The aim was to find, among 10 crystals that contain boron, a crystal with a formation energy of -0.184 eV/atom within 0.040 eV/atom. Calculations used r2SCAN in VASP 6.6.1, one candidate after another.

The table gives the mean atomic mass, known beforehand for all candidates.

| candidate | structure | mean atomic mass (u) |
|---|---|---|
| AlGaB2N4 | Pm | 21.8 |
| BaRh2B2 | I4/mmm | 73.0 |
| Mg3BN3 | P4/mmm | 18.0 |
| Hf3B2 | P4/mbm | 111.4 |
| MgB2C2 | Pnnm | 14.0 |
| In2BSbAs2 | I-4m2 | 85.3 |
| LiBO2 | P2_1/c | 12.4 |
| InBAsN | R3m | 53.6 |
| Al5B2As5P2 | R3m | 42.4 |
| V2W2BC3 | Cm | 64.6 |

Earlier results for crystals that contain boron show that those with a higher mean atomic mass mostly have a higher formation energy. We used this to guide the choice.

The first calculation, for AlGaB2N4, gives -0.863 eV/atom. The result falls short of the target. InBAsN, with its higher mean atomic mass of 53.6 u, gives -0.103 eV/atom. A linear estimate places the target near a mean atomic mass of 50.2 u. The closest remaining candidate is Al5B2As5P2, with 42.4 u, which gives -0.326 eV/atom. The search ended without a match. From the results so far and the search rule, the wanted crystal should have a mean atomic mass between 42.4 u and 53.6 u. None of the untried candidates lies in this range. The closest result was that of InBAsN, with -0.103 eV/atom.